This section looks for a crystal among 12 crystals of three elements whose minimum direct gap is 6.30 eV, within 0.20 eV. Candidates are calculated one after another with HSE06@PBE in GPAW. These calculations start from structures that had already been relaxed with r2SCAN. For each candidate, the table gives the mean atomic mass, which is known beforehand.

```
candidate  structure  mean atomic mass (u)
AgPbI3          Cmcm                   139
TaClO2        P4/mmm                    62
SnSiO4            Cc                    35
Ga7BN8            Pm                    38
NaZnF3          Pnma                    29
ZrGe2O6         Immm                    37
Cd6Te5S        P-4m2                   112
ZrHfO4        Pmn2_1                    56
ZnRh2O4       spinel                    48
Mg4Ta2O9       P-3c1                    40
HgPbSe2         P3m1                   141
KGe2Br5       I4/mcm                    73
```

Earlier results for crystals of three elements show that those with a higher mean atomic mass mostly have a smaller minimum direct gap. This guides the choice of candidates.

The search begins with HgPbSe2, which gives 1.29 eV. Since the value is below the target, a candidate with a lower mean atomic mass is chosen: NaZnF3, at 29 u. Its result is 6.38 eV. This crystal is the one that was looked for, found after two runs.